Volume per atom of Ta2O5 (C2) and the pressure required for a given value

At what pressure does the volume per atom of Ta2O5 (C2) reach 10.53 Å³, within 0.04 Å³? Calculations with PBEsol in the unnamed code are used to answer this. The settings open to calculation are restricted to -1, 0, 0.3, 0.7, 1.5, 3, 5 and 7.5 GPa.

The search begins at 0 GPa, which gives 10.96 Å³. It is known that pressure lowers the volume per atom. With the current value too high, the appropriate next setting is therefore 0.3 GPa, giving 10.92 Å³. From the last two runs, a linear estimate puts the target at about 3.22 GPa. At 3 GPa, the nearest setting to this, the result is 10.64 Å³. A straight line through the last two runs reaches the target at about 4.06 GPa. The nearest available setting, 5 GPa, gives 10.45 Å³. Settings 3 GPa and 5 GPa, which are neighbours, give results either side of 10.53 Å³, and neither lies within the tolerance, so no setting is found. The closest result is that of 5 GPa, namely 10.45 Å³. A straight-line estimate puts the target at about 4.16 GPa.